Our question: among 14 crystals that contain bismuth, which one has a volume per atom of 24.8 Å³, to within 0.8 Å³? Each candidate is calculated separately with LDA in SIESTA 5.4.2. We already have the mean atomic mass for all the candidates, as listed here.

| candidate | mean atomic mass (u) |
|---|---|
| BiSbTeSe2 (R3m) | 123 |
| TiBiO3 (cubic perovskite) | 61 |
| PbBi2Te2S2 (R3m) | 135 |
| SnBi (rock salt) | 164 |
| NaBiSe2 (P4/mmm) | 97 |
| RuBiO3 (P4mm) | 72 |
| NbBiC2 (R3m) | 81 |
| InSnBiTe4 (R3m) | 136 |
| PbBi2Te4 (R-3m) | 162 |
| InGeBiTe4 (I-4m2) | 130 |
| LiZr2BiO6 (Pmm2) | 49 |
| Sr2TaBiO6 (Pmm2) | 66 |
| GaIn2BiSb2 (Imm2) | 125 |
| In2Bi (antifluorite) | 146 |

A useful pattern from earlier results: among crystals that contain bismuth, a higher mean atomic mass mostly comes with a larger volume per atom. We will use this as a guide. The first candidate is InGeBiTe4, and its volume per atom comes out as 30.7 Å³. To bring the value down toward the target, we try BiSbTeSe2, with a lower mean atomic mass of 123 u. The result is 28.5 Å³. We are above the target, so we go to NaBiSe2, whose mean atomic mass of 97 u is lower. This gives 25.1 Å³. This crystal matches the target closely enough, and the search is complete.